# Matching a wanted band gap within a set of crystals that contain phosphorus

The task is to find, among 9 crystals that contain phosphorus, a crystal with a band gap of 0.78 eV, within 0.05 eV. We calculate the band gap for one candidate after another, with WC in SIESTA.

From earlier calculations, the formation energy of each candidate is already known. The values are listed below.

```
candidate     structure  formation energy (eV/atom)
Ga3As2P            Pmm2                      -0.342
Ga4AsP3              Pm                      -0.365
Ga3In2Sb4P          R3m                      -0.074
MoP           rock salt                      -0.062
InSbAsP            Pmm2                       0.000
Ga2In2SbAsP2         Cm                      -0.161
AlInSbP           P-4m2                      -0.182
Ag3PO3              R3c                      -0.832
AlGaAsP             R3m                      -0.428
```

For crystals that contain phosphorus, earlier results suggest a simple trend: the formation energy and the band gap tend to move in opposite directions, so a higher formation energy mostly means a smaller band gap. We let this trend guide the search.

We start the search with MoP and obtain 0.00 eV. Since the value is too low, the next candidate should have a lower formation energy. We take AlGaAsP, with -0.428 eV/atom, which gives 1.16 eV. The last two results give a linear estimate. The target should lie at a formation energy of about -0.308 eV/atom. Among those left, Ga3As2P is closest at -0.342 eV/atom. It yields 0.77 eV. With this, the target of 0.78 eV is met, and the search among the crystals ends.